Search among crystals that contain niobium for a prescribed formation energy

Among 11 crystals that contain niobium, one with a formation energy of -0.755 eV/atom, within 0.100 eV/atom, is sought. The formation energy is calculated for one candidate at a time at the PBEsol level with Quantum ESPRESSO. Values of the volume per atom from earlier calculations are given below for all candidates.

| candidate | volume per atom (Å³) |
|---|---|
| Nb2BAs (P6_3/mmc) | 14.6 |
| TaNbP2 (Pmma) | 15.7 |
| TaNbW2Mo2 (Amm2) | 16.1 |
| ZrHfTiNbO8 (Pm) | 10.9 |
| TiNb2B6 (R-3m) | 8.9 |
| SrCaTiNbO6 (Pmmm) | 12.2 |
| NbReW (Cmme) | 15.8 |
| NaCaHfNbO6 (F-43m) | 12.9 |
| CsLaTiNbO6 (F-43m) | 12.9 |
| HfTa2Nb2C5 (Cm) | 11.2 |
| Hf3Nb2O10 (I4/mmm) | 10.4 |

For crystals that contain niobium, it is known from earlier results that the formation energy is mostly higher where the volume per atom is larger. This relation is applied when candidates are chosen. NaCaHfNbO6 is calculated first and gives -2.954 eV/atom. The result lies below the target, and the next candidate is therefore TaNbW2Mo2, whose volume per atom is larger at 16.1 Å³. A value of -0.075 eV/atom is obtained. The target is estimated at a volume per atom of about 15.3 Å³ by a straight line through the last two points, and TaNbP2, with 15.7 Å³, is the closest remaining choice. It gives -0.646 eV/atom. The value exceeds the target, so a candidate with a smaller volume per atom is chosen. For Nb2BAs (14.6 Å³), -0.752 eV/atom is obtained. With this value, the target of -0.755 eV/atom is reached, and this crystal was taken as the answer after four runs.